## Setting strain along [0001] under uniaxial stress to obtain a target band gap for Zn4SeS3 (P3m1)

The aim was to find the strain along [0001] under uniaxial stress at which the band gap of Zn4SeS3 (P3m1) reached 1.89 eV, within 0.01 eV. Calculations with PBE in GPAW 26.7.0 were used to answer this. All structures used here had been relaxed beforehand with LDA. The set of settings at which runs could be made was restricted to -1, 0, +1 and +2 %.

The search began at +2 %, which gave 1.68 eV. The first run sat at one end of the range of settings and fell short of the target. With settings left on one side only, +1 % was chosen next. It gave 1.76 eV.

A straight line through the last two runs reached the target at about -0.6 %. The nearest setting available was -1 %, which gave 1.89 eV. The result lay close enough to the target of 1.89 eV, so the search stopped here.